Matching a target effective hole mass within a set of crystals of space group P3m1

Which of 8 crystals of space group P3m1 has an effective hole mass of 0.45 mₑ, within 0.01 mₑ? To find out, we calculate the effective hole mass for one candidate after another with PBE+rVV10L in VASP 6.6.1. The geometries were taken from an earlier relaxation with PBE+D3(BJ).

From previous calculations we already know the minimum direct gap of each candidate. These values are listed here.

```
candidate  minimum direct gap (eV)
WMoTe2Se2                      1.2
Al4Se3S                        2.2
SiPbN2                         1.2
Ga3InSe4                       0.5
LiAsO2                         2.3
Ga4TeSe3                       0.4
LiPO2                          2.2
GaIn3Se3S                      0.4
```

To pick candidates, we rely on what earlier results for crystals of space group P3m1 show: those with a larger minimum direct gap mostly also have a larger effective hole mass.

The search begins with Ga3InSe4, at 0.16 mₑ. Because the result is too low, we choose SiPbN2 next, whose minimum direct gap of 1.2 eV is larger. Its value is 0.43 mₑ. Below target. A candidate with a larger minimum direct gap is taken: Al4Se3S, minimum direct gap = 2.2 eV, giving 0.45 mₑ. This is the crystal we were looking for, so the search ends here, after three runs.